**Strain along [100] under uniaxial stress needed for the target mean nearest-neighbour distance of ZrTiSi2 (Pmc2_1)**

Goal: the strain along [100] under uniaxial stress at which the mean nearest-neighbour distance of ZrTiSi2 (Pmc2_1) reaches 2.5156 Å, within 0.0010 Å. Calculations with LDA in VASP 6.6.1 answer this. The available settings are limited to -2, -1, 0, +1 and +2 %.

The first run, at -2 %, gives 2.5009 Å. The value so far is too low. Since stretching a crystal usually moves its atoms apart, the next run used 0 %, which gave 2.5149 Å. That lies within tolerance of the target of 2.5156 Å. The search ends after two runs.